This search concerns InNi2Sb (Immm) and its volume per atom. The target is 15.286 Å³, with a tolerance of 0.050 Å³. The setting to vary is the pressure, and the runs use PET-OMat-S in UPET. We can run calculations at the following settings only: 0, 2, 4, 6 and 8 GPa.

The first run is at 6 GPa. It gives 15.514 Å³.
The last value was too high. It is known that pressure lowers the volume per atom. We therefore try 8 GPa. With this setting the result is 15.294 Å³.
The result falls inside the tolerance. The search is complete.